For WTe2 (P6_3/mmc), we search for the number of layers that gives a band gap of 0.971 eV, within 0.007 eV, using rVV10 as implemented in the unnamed code. We compute this quantity only at 1, 2, 3 and 4 layers.

At 3 layers, the calculation yields 0.931 eV. Being too low, this result needs a second run to indicate the direction. At 1 layer, we obtain 1.023 eV. The runs at 1 layer and 3 layers enclose the target. A run at 2 layers, in between, gives 0.970 eV. The result meets the tolerance, and no further runs are needed.